**Search for a specified ionisation energy in sheets that contain phosphorus**

This section identifies which of 11 sheets that contain phosphorus reaches an ionisation energy of 4.84 eV to within 0.04 eV. Each candidate is calculated in turn with rev-vdW-DF2 in VASP 6.6.1. The band gap of each candidate is known from earlier calculations and is listed below.

| candidate | form | band gap (eV) |
|---|---|---|
| Ti2Tl2AsPSe10 | 2 layers | 0.8 |
| AgBiP2Se6 | 2 layers | 1.3 |
| MnSnP2S6 | single layer | 1.1 |
| ZnPS3 | single layer | 2.1 |
| BP | turned 180°, B over a hollow | 0.4 |
| MgSnP2S6 | single layer | 1.9 |
| GeSnPI | single layer | 1.1 |
| GePbPBr | single layer | 0.8 |
| B3P2N | 2 layers | 0.4 |
| PtSnP2Se6 | 2 layers | 0.8 |
| Ge2PBr | single layer | 1.2 |

The choice of candidates follows a trend from earlier results for sheets that contain phosphorus: a larger band gap mostly comes with a higher ionisation energy.

The calculation begins with GePbPBr and yields 5.39 eV. Since the result exceeds the target, the next candidate has a smaller band gap. This is BP (0.4 eV), which gives 4.86 eV. This crystal is therefore the one sought, found after two runs.